We search 14 crystals that contain oxygen for one with a mean nearest-neighbour distance of 1.985 Å, give or take 0.010 Å, running SevenNet-l3i5 in SevenNet for one candidate at a time.

The table below gives the mean atomic mass, known in advance, for each candidate.

\begin{tabular}{lrr}
\hline
candidate & structure & mean atomic mass (u) \\
\hline
TiAl2GaO6 & R3 & 26.8 \\
LaTaO4 & Cmmm & 64.0 \\
HfSnO4 & P2\_1/c & 60.2 \\
HfW2GeO8 & P4/mmm & 62.2 \\
HfNb3O8 & P-42m & 48.8 \\
Ga2O3 & C2/m & 37.5 \\
KLaHf2O6 & P4/mmm & 63.1 \\
ScBiO3 & R3c & 60.4 \\
FeO & rock salt & 35.9 \\
SiGeO4 & R-3m & 27.5 \\
BaCuSnO4 & I4mm & 54.8 \\
HfSiSn2O8 & Pmmm & 47.7 \\
GeSn3O8 & Pmm2 & 46.4 \\
LiTaO3 & R3c & 47.2 \\
\hline
\end{tabular}

For crystals that contain oxygen, earlier results link a higher mean atomic mass to a larger mean nearest-neighbour distance in most cases. That guides which candidate comes next. First candidate: BaCuSnO4. Its mean nearest-neighbour distance comes out at 2.127 Å. Above target, so a lower mean atomic mass is next: LiTaO3 (47.2 u) gives 1.960 Å. A straight line through the last two results puts the target at a mean atomic mass of about 48.3 u. Of the candidates left, HfNb3O8 comes nearest (48.8 u) and gives 2.037 Å. We need a lower value and turn to HfSiSn2O8, with a lower mean atomic mass of 47.7 u. It returns 1.978 Å. This crystal is the one the search looks for, so it stops here.